# Finding the pressure that gives InB5As6 (Amm2) a chosen mean nearest-neighbour distance

At which pressure does the mean nearest-neighbour distance of InB5As6 (Amm2) reach 2.0009 Å, within 0.0010 Å? Calculations with rev-vdW-DF2 in VASP 6.6.1 answer this. The choice is limited to 0, 1.5, 3 and 6 GPa, since runs are possible only there.

The first result, at 0 GPa, is 2.0077 Å. The value so far is too high. Since pressure usually brings the atoms closer together, the next setting is 3 GPa, which gives 1.9942 Å.

By a straight line through the last two points the target lies at about 1.5 GPa. The run at 1.5 GPa, nearest to it, gives 2.0004 Å. This is within the tolerance, so the search ends after three runs.